To find the pressure at which LiCuCl2 (R-3m) had a volume per atom of 15.36 Å³, within 0.10 Å³, a series of r2SCAN+D3(BJ) calculations was run in the unnamed code. Only the settings 0, 3, 6, 9 and 12 GPa were available for the runs.

The first value obtained, at 0 GPa, was 16.18 Å³. At this stage the result was too high. It is known that pressure lowers the volume per atom, so the search moved to 6 GPa. There the value was 14.71 Å³.

Drawing a straight line through the last two results placed the target near 3.3 GPa. The closest setting available was 3 GPa, and it gave 15.35 Å³. Since this fell within the tolerance, the search stopped after three runs.